## The mean nearest-neighbour distance of crystals that contain boron: a screening for a target value

Which of 11 crystals that contain boron has a mean nearest-neighbour distance of 1.708 Å, within 0.020 Å? Calculations with PET-OMat-S in UPET are run for one candidate at a time. For each candidate the mean atomic mass is known in advance, as listed below.

```
candidate    structure  mean atomic mass (u)
InBAs2            P3m1                    69
Pd2BC2          I4/mmm                    50
In2BN3          P6_3mc                    47
AlRe2B2           Cmmm                    84
Al5B3N8             Cm                    17
Sc2Al3BN6           Cm                    22
B6As2PN3          P31m                    24
Sc3Al3GaBN8         Pm                    26
AlAuRu3B7           Pm                    50
B2SbN              R3m                    39
B4As2PN          P-42m                    30
```

In crystals that contain boron, the mean nearest-neighbour distance has mostly increased with the mean atomic mass in earlier results. The search relies on this tendency when choosing candidates.

1. The first candidate is B4As2PN. Its mean nearest-neighbour distance comes out as 1.838 Å.
2. The result is above the target. Moving to a lower mean atomic mass leads to Al5B3N8, whose mean atomic mass is 17 u. The calculation gives 1.698 Å.

This crystal meets the target of 1.708 Å within the tolerance. Two runs were needed in total.